There are 10 crystals that contain titanium to choose from. We look for one with a formation energy of -0.5685 eV/atom, within 0.1000 eV/atom, calculating one candidate at a time with LDA in the unnamed code. Previous calculations supply the mean nearest-neighbour distance for all candidates. They are listed below.

| candidate | structure | mean nearest-neighbour distance (Å) |
|---|---|---|
| Ti2Sn2Pb3C3 | R3m | 2.3431 |
| Sr2TiMoO6 | I4/m | 2.0875 |
| TiWC2 | R-3m | 2.1378 |
| Ti2GaP3 | P-6m2 | 2.4582 |
| LaTiAlPbO6 | F-43m | 2.0486 |
| TiW | Cmmm | 2.6787 |
| Sr2TiSnO6 | P4mm | 2.0708 |
| Ti2SnPb3O9 | Cm | 2.0135 |
| TiAg | P4/nmm | 2.7903 |
| Ti3V3C4 | P3m1 | 2.0189 |

Earlier results for crystals that contain titanium show that those with a larger mean nearest-neighbour distance mostly have a higher formation energy. This trend guides the choice of the next candidate.

For Ti2SnPb3O9, the first candidate, the calculation yields -2.3082 eV/atom.

The next candidate, Ti2Sn2Pb3C3, has a larger mean nearest-neighbour distance of 2.3431 Å, since the last result was too low. It gives 1.0279 eV/atom.

By a linear estimate from the last two results, the target corresponds to a mean nearest-neighbour distance near 2.1854 Å. The closest remaining candidate is TiWC2 (2.1378 Å), which yields -0.5364 eV/atom.

This value is close enough to the target of -0.5685 eV/atom. The search among the crystals ends here.